### Tuning the density of Co2RuSi6 (P-3m1) by biaxial strain in the (11-20) plane

At which biaxial strain in the (11-20) plane does the density of Co2RuSi6 (P-3m1) come to 5.310 g/cm³, to within 0.007 g/cm³? Calculations with PBEsol in VASP 6.6.1 are used to find out. Only the settings -1, 0, +1 and +2 % can be run.

Run 1 at +1 % gives 5.356 g/cm³. Stretching a crystal usually lowers its density, and the value so far is too high. The next run accordingly uses +2 % and yields 5.313 g/cm³. The deviation from the target is within the tolerance, which ends the search.